Which of 13 crystals that contain aluminium had a formation energy of -0.20 eV/atom, within 0.03 eV/atom? To find out, we calculated the formation energy of one candidate at a time, using PBE in GPAW 26.7.0. For each candidate, the volume per atom was available from earlier calculations, and we gathered these values into the table below.

```json
[
  {"candidate": "Al2In2SbAs2P", "structure": "Pm", "volume per atom (Å³)": 27.061},
  {"candidate": "Al6Ni2Ru", "structure": "P-3m1", "volume per atom (Å³)": 15.892},
  {"candidate": "Ba3Al3SiGe2", "structure": "R32", "volume per atom (Å³)": 28.543},
  {"candidate": "Al3In3Co2CuAu", "structure": "Pm", "volume per atom (Å³)": 17.419},
  {"candidate": "AlGaIn4Sb3As3", "structure": "Cm", "volume per atom (Å³)": 30.637},
  {"candidate": "Mg2TaAlO6", "structure": "P4/mmm", "volume per atom (Å³)": 11.472},
  {"candidate": "TiAlCoCu", "structure": "P4mm", "volume per atom (Å³)": 13.162},
  {"candidate": "Li9Al4", "structure": "P-1", "volume per atom (Å³)": 16.684},
  {"candidate": "Al3NiPtRu", "structure": "P4mm", "volume per atom (Å³)": 13.499},
  {"candidate": "Al2InAsP2", "structure": "I-4m2", "volume per atom (Å³)": 23.466},
  {"candidate": "AlBN2", "structure": "P3m1", "volume per atom (Å³)": 8.383},
  {"candidate": "Al2BiAs", "structure": "P-4m2", "volume per atom (Å³)": 28.027},
  {"candidate": "Al2AgPd", "structure": "Heusler", "volume per atom (Å³)": 15.435}
]
```

We used a trend seen in earlier results for crystals that contain aluminium: those with a larger volume per atom mostly had a higher formation energy. This guided which candidate we picked.

We began with Ba3Al3SiGe2 and obtained a formation energy of -0.44 eV/atom.

The last value was too low, so we looked for a larger volume per atom. With 30.637 Å³, AlGaIn4Sb3As3 fit, and it gave -0.19 eV/atom.

The value lay within the tolerance, so this crystal was the one, and the search was complete after two runs.